SiGe (P6_3mc): finding the biaxial strain in the (10-10) plane that gives the wanted density

The question is at what biaxial strain in the (10-10) plane the density of SiGe (P6_3mc) reaches 3.91 g/cm³, to within 0.01 g/cm³. It is answered by calculations with PBEsol in the unnamed plane-wave code. Only -0.5, 0, +0.5 and +1 % are on offer as run settings.

First run at 0 %: 3.94 g/cm³.

Because stretching a crystal usually lowers its density, and the current value is too high, +1 % is the setting to try next. It gives 3.88 g/cm³.

A straight line through the last two runs reaches the target at about +0.50 %. The nearest setting available is +0.5 %, which gives 3.91 g/cm³.

That is near enough to 3.91 g/cm³. Search finished after three runs.